# Uniaxial strain along z as a means of setting the band gap of TiO2 (anatase)

For TiO2 (anatase), the question is which uniaxial strain along z brings the band gap to 2.01 eV, within 0.01 eV. This is answered by calculations with PBEsol in the unnamed plane-wave code. Runs are limited to -3, -2.4, -1.8, -1.2, -0.6 and 0 %, and no intermediate settings are available.

We begin at 0 %, which gives 2.11 eV.
At the extreme setting used first, the value was too high. Settings on one side are therefore the only ones left, and -1.8 % was tried next. It gave 2.05 eV.
From the last two runs, a linear estimate puts the target at roughly -3.00 %. The run at -3 %, the nearest available setting, gives 2.01 eV.
This agrees with the target of 2.01 eV within the tolerance, and the search ends after three runs.